For 10 films that contain indium, the task is to find one whose ionisation energy equals 4.97 eV within 0.07 eV, by calculating the ionisation energy of single candidates in VASP 6.6.1 with PBEsol. The table below lists the mean nearest-neighbour distance of the candidates, as determined in earlier calculations.

| candidate | crystal structure | film | mean nearest-neighbour distance (Å) |
|---|---|---|---|
| Al3In2P5(11-20) | R3m | 8.0 Å | 2.39 |
| Al2InAs2P(010) | Cm | 6.1 Å | 2.42 |
| AlInSbAs(11-20) | R3m | 3.9 Å | 2.53 |
| InAlN2(010) | Pna2_1 | 6.6 Å | 1.90 |
| ScInCu2O4(010) | C2/m | 8.1 Å | 1.88 |
| GaInAsP(11-20) | P3m1 | 4.1 Å | 2.37 |
| Ga2In2As3P(010) | Cm | 10.3 Å | 2.45 |
| AlGaIn2O6(11-20) | R-3 | 5.3 Å | 1.91 |
| In2Ge2O7(110) | C2/m | 15.7 Å | 1.83 |
| InSb(110) | zinc blende | 13.8 Å | 2.81 |

For films that contain indium, earlier results indicate that the ionisation energy is mostly lower where the mean nearest-neighbour distance is larger. The candidates are chosen on this basis.

The search begins with GaInAsP(11-20), giving 5.54 eV.

To bring the value down, the search moved to a larger mean nearest-neighbour distance: Ga2In2As3P(010), with 2.45 Å, gave 4.97 eV.

This is within the tolerance of the target, so this crystal is the one sought, and the search was ended after two runs.